For NbWCN (P3m1), the pressure is varied until the lattice parameter a equals 3.012 Å within 0.002 Å. Each run uses r2SCAN in VASP. The available settings are restricted to 0, 3, 6, 9 and 12 GPa.

The first run, at 0 GPa, gives 3.056 Å.

The current value is too high. Since pressure usually shortens the lattice parameters, the next run moves to 6 GPa, which gives 3.033 Å.

The last two runs define a straight line that meets the target at about 11.5 GPa. At 12 GPa, the nearest setting available, the result is 3.013 Å.

This meets the target of 3.012 Å within the tolerance, and the search is complete after three runs.